Computational screening of crystals of three elements by mean nearest-neighbour distance

The aim is a mean nearest-neighbour distance of 2.744 Å (within 0.030 Å) among 12 crystals of three elements. rev-vdW-DF2 calculations in VASP treat one candidate at a time.

For every candidate, mean atomic mass is known in advance:

```
candidate        mean atomic mass (u)
In2GeTe4 (R-3m)                 116.1
PtSnS4 (P2/m)                    73.7
TaFeTe4 (P-6m2)                 124.5
MgGeO2 (Cm)                      32.2
WMoTe4 (Cc)                     131.7
MgCuSe2 (P4mm)                   61.4
B3SbN4 (Pmm2)                    26.3
Mo2TeSe (P3m1)                   99.6
ZrVSe4 (P-6m2)                   76.3
TiSn2S6 (P-31m)                  53.1
LaSnO (P4/nmm)                   91.2
CdSn3O4 (Cm)                     66.6
```

Guided by earlier results for crystals of three elements, in which a higher mean atomic mass mostly accompanies a larger mean nearest-neighbour distance, the search picks candidates accordingly. We begin with TaFeTe4, obtaining 2.706 Å. Next is WMoTe4, whose mean atomic mass of 131.7 u is higher. Its result is 2.732 Å. With this, the crystal sought is found after two runs.